## Biaxial strain in the (001) plane required for a target strain normal to the plane in Mg2ZnCdO4 (Pm)

The question here is at which biaxial strain in the (001) plane the strain normal to the plane of Mg2ZnCdO4 (Pm) reaches 1.78 %, within 0.20 %. Calculations with AM05 in SIESTA 5.4.2 are used to answer it. The available settings are limited to -1.6, -0.8, +0.8 and +1.6 %, and no runs are possible between or beyond them.

Starting at +1.6 %, the calculation gives -1.80 %. The value so far is too low. Since a crystal that is stretched in a plane usually gets thinner across it, the next run moves to +0.8 %, which gives -0.92 %. A linear estimate from the last two runs puts the target at about -1.65 %. We run the nearest available setting, -1.6 %, and get 1.84 %. With this result inside the tolerance, the search for 1.78 % is complete after three runs.